Looking for the share of S replaced by Se that gives ZrHfS4 (single layer) an ionisation energy of 5.98 eV (within 0.04 eV). Using PBEsol in GPAW. Settings are limited to 0, 25, 50, 75 and 100 %. Other values cannot be run.

First calculation at 0 % gives 6.34 eV.

The value from the first run was too high. That run was already at an end of the available settings. So the search moves to the one side left. Next is 50 %, with 5.73 eV.

A line through the last two points hits the target near 30 %. Closest option is 25 %. Got 5.99 eV.

This is within the tolerance of the target. The search ends.